### Which of the crystals that contain indium has the wanted shear modulus

The target was a shear modulus of 8 GPa, within 2 GPa. The candidates were 10 crystals that contain indium. I calculated one at a time, with SevenNet-0 in SevenNet 0.13.0.

These are the volumes per atom from earlier calculations, one per candidate.

```
candidate,structure,volume per atom (Å³)
Ba2InAgO4,P4/mmm,19.5
In7Au4Sb,R3m,25.2
In6Sb2AsP3,Pm,30.1
Sc3In2N5,C2/m,12.1
In2Ag2Se3S,C2,28.1
AlIn3O6,R-3,12.1
LiLa3In4,I4mm,29.1
GaInCuAgO4,P3m1,13.4
In5As4P,I-4,28.8
AlInCdO4,Imma,12.6
```

Earlier results help here. For crystals that contain indium, those with a larger volume per atom mostly show a lower shear modulus. So the volume per atom guides the search.

1. First up was AlInCdO4. The result was 51 GPa.
2. The result was above the target. So I went to a larger volume per atom and chose In7Au4Sb (25.2 Å³). That gave 6 GPa.

That matches 8 GPa within the tolerance. This is the one. It took two runs.